This section determines the biaxial strain in the (0001) plane at which La2ScAlO6 (R-3) has a mean nearest-neighbour distance of 2.037 Å, within 0.001 Å, using PBE in VASP. For this search, the permitted settings are -0.8, 0, +0.8 and +1.6 % and no others.

At +1.6 %, the first run gives 2.065 Å. So far the value is too high. Since stretching a crystal usually moves its atoms apart, the next setting lies on the side that corrects this, and +0.8 % gives 2.055 Å.

Drawing a straight line through the last two results puts the target near -0.64 %, so the next run is at -0.8 %. It gives 2.036 Å. That is close enough to 2.037 Å, so the search stops after three runs.